### Biaxial strain in the (110) plane as a means of setting the minimum direct gap of Rb2S (antifluorite)

The aim is to find the biaxial strain in the (110) plane that brings the minimum direct gap of Rb2S (antifluorite) to 2.85 eV with a tolerance of 0.01 eV. Calculations are carried out at the rSCAN level in GPAW 26.7.0. All structures had been optimised with PBEsol before the present calculations. No settings other than -1.2, 0, +1.2 and +2.4 % were included in the calculations.

The search begins at 0 %, where the value is 2.81 eV. The value is too low. Since one run alone does not show which way to proceed, a further run is made at +1.2 %, which yields 2.74 eV. From a linear estimate through the last two points, the target should lie at roughly -0.7 %. At -1.2 %, the closest available setting, we obtain 2.84 eV. Agreement with 2.85 eV is thus achieved within the tolerance, concluding the search after three runs.